Which of 12 films with (11-20) faces has a surface energy of 0.465 J/m², to within 0.070 J/m²? The surface energy is calculated for one candidate at a time, with PET-OMat-S in UPET.

For each candidate the mean nearest-neighbour distance is known from earlier work, and the values are shown below.

```
candidate	crystal structure	film	mean nearest-neighbour distance (Å)
In5As4P(11-20)	R3m	6.4 Å	2.638
CaSi2(11-20)	R-3m	3.9 Å	2.517
ZrMoN2(11-20)	P-6m2	5.9 Å	2.085
ZnSiN2(11-20)	R-3m	4.2 Å	1.924
In3As2P(11-20)	P3m1	8.5 Å	2.611
Ti4AlCoN2(11-20)	P-6m2	4.4 Å	2.128
Al2In3SbAs4(11-20)	R3m	4.3 Å	2.538
CaSiGe(11-20)	R3m	11.7 Å	2.624
InAlSb2(11-20)	P3m1	8.9 Å	2.728
Cd5Se2S3(11-20)	R3m	8.5 Å	2.549
TiTaSi2(11-20)	R-3m	5.4 Å	2.506
CrWMo2N4(11-20)	P-3m1	4.2 Å	2.034
```

Previous work on films with (11-20) faces shows that a larger mean nearest-neighbour distance mostly comes with a lower surface energy, which gives us a sensible order in which to try the candidates.

The first candidate is CrWMo2N4(11-20), whose surface energy comes out at 2.119 J/m². Too high. A larger mean nearest-neighbour distance should help, so CaSiGe(11-20) is next, with a mean nearest-neighbour distance of 2.624 Å. It gives 0.861 J/m². The result is above the target, so we move to a crystal with a larger mean nearest-neighbour distance. We choose InAlSb2(11-20) (2.728 Å), which gives 0.368 J/m². From a straight line through the two most recent results, we need a mean nearest-neighbour distance of about 2.708 Å. In5As4P(11-20), with 2.638 Å, is the closest of the remaining candidates and gives 0.494 J/m². This is the crystal we were looking for, so the search stops here.